Among 9 crystals of the CsCl type that contain ruthenium, I looked for one with an elastic constant C12 of 108.50 GPa to within 2.00 GPa, running PBE in VASP on one candidate after the other.

The formation energy of each candidate is already known from earlier calculations:

```
candidate	formation energy (eV/atom)
ZrRu	-0.647
HfRu	-0.795
GaRu	-0.269
RuGe	-0.225
MnRu	0.022
ScRu	-0.506
FeRu	0.178
AlRu	-0.647
RuSi	-0.626
```

Among crystals of the CsCl type that contain ruthenium, a higher formation energy has mostly gone with a higher elastic constant C12 in earlier results, so the next candidate is chosen accordingly.

The first candidate is GaRu, with an elastic constant C12 of 156.90 GPa. The last result lies above the target. Going to a lower formation energy, the choice is HfRu with −0.795 eV/atom, giving 109.05 GPa. That matches the target within the tolerance, so the search stops with this crystal.